Matching a chosen formation energy within crystals that contain zinc

Which of 12 crystals that contain zinc has a formation energy of -2.252 eV/atom, to within 0.070 eV/atom? The formation energy is calculated with PBE in the unnamed code, one candidate at a time.

The table lists the mean nearest-neighbour distance for each candidate, taken from earlier calculations.

```
candidate             mean nearest-neighbour distance (Å)
ZnGaCuSb2 (Pmmm)                                   2.7274
ZnPbS2 (I4/mcm)                                    2.5886
Zn2NiO3 (P-3m1)                                    2.1397
Zn2Al3GaO8 (Cm)                                    1.9187
Mg2ZnCdTe4 (P1)                                    2.7548
Na6ZnAlSn (C2/m)                                   2.9703
SrZnSn2O6 (P4/mmm)                                 2.1901
Na6ZnAl2 (C2/m)                                    2.9556
Mg2ZnGeO4 (R3m)                                    2.1721
ZrZnSeC (P3m1)                                     2.1945
ZnCd3SeS3 (Amm2)                                   2.4772
Li4Mg2ZnCdAg8 (P2/m)                               2.7654
```

Among crystals that contain zinc, a larger mean nearest-neighbour distance has mostly gone with a higher formation energy in earlier results. The search uses this as a guide, within crystals that contain zinc.

The search starts with Na6ZnAlSn, whose formation energy comes out at -0.030 eV/atom. Since the value is too high, Zn2Al3GaO8 is chosen for its smaller mean nearest-neighbour distance of 1.9187 Å. Its result is -2.267 eV/atom. That result meets the target of -2.252 eV/atom, and the search stops after two runs.